Search over pressure for a target volume per atom in ZnAg2SnS4 (I-4)

Using the unnamed code with r2SCAN, we look for the pressure at which the volume per atom of ZnAg2SnS4 (I-4) comes to 22.34 Å³, to within 0.10 Å³. Runs are possible only at 0, 2, 4 and 8 GPa.

With 8 GPa as the starting point, the value is 20.73 Å³. So far the result is too low. Because pressure lowers the volume per atom, the search turns to 2 GPa. The run there gives 22.30 Å³. The target of 22.34 Å³ is met within the tolerance, and the search is complete after two runs.